Using GPAW with r2SCAN+D3(BJ), we search for the strain along [0001] under uniaxial stress that brings the Fermi velocity of CuAuSn2 (P-3m1) to 12.040 ×10⁵ m/s within 0.009 ×10⁵ m/s. All structures had been relaxed with PBEsol prior to these calculations. The accessible settings are restricted to 0, +1.2, +2.4 and +3.6 %.

The first run, at 0 %, gives 12.082 ×10⁵ m/s. The opening run at the edge of the range produced a value that is too high. With one side excluded, the search continues at +2.4 %, which yields 11.986 ×10⁵ m/s. The last two results, joined by a straight line, meet the target at roughly +1.1 %. At +1.2 %, the nearest setting, the calculation yields 12.041 ×10⁵ m/s. No further adjustment is required, as this result meets the tolerance.